Calculations with HSE06@PBE, performed in GPAW, were used to establish at which strain along a shortest lattice vector under uniaxial stress the minimum direct gap of WMoO6 (single layer) came to 3.91 eV within a tolerance of 0.03 eV. The calculations used structures that had previously been relaxed with PBE. Runs were possible only at the following settings: -2.4, -1.2, 0, +1.2 and +2.4 %.

At 0 %, the initial calculation yielded 3.86 eV.

The value was below the target. To establish the direction of change, a second run was made at +1.2 %, and it gave 3.73 eV.

The change had been in the wrong direction, so a run at −1.2 %, on the other side, followed and gave 4.00 eV.

Although the settings −1.2 % and 0 % were neighbours whose results enclosed the target of 3.91 eV, neither result fell within the tolerance. The nearest value, 3.86 eV, came from 0 %. A linear estimate between the two put the target at about −0.4 %.